Determination of the biaxial strain in the (0001) plane at which NaHg2 (P6/mmm) attains a specified mean nearest-neighbour distance

Calculations with PBE in VASP 6.6.1 are used to establish the biaxial strain in the (0001) plane that gives NaHg2 (P6/mmm) a mean nearest-neighbour distance of 3.0854 Å, to within 0.0070 Å. Only the settings -4.5, -3, -1.5 and 0 % can be used for runs.

The search is begun at 0 %, where 3.1152 Å is found. The current value being too high, the next setting is taken on the side indicated by the fact that stretching a crystal usually moves its atoms apart. At −3 %, 3.0674 Å is found. From a straight line through the two latest points, the target is expected at about −1.9 %. A run at −1.5 %, the nearest possible setting, gives 3.1002 Å. Although the target of 3.0854 Å lies between the results for the adjacent settings −3 % and −1.5 %, both results are outside the tolerance, and the search is closed without a match. The closest value, 3.1002 Å, is obtained at −1.5 %. Interpolating linearly between the two results gives about −2.2 % for the target.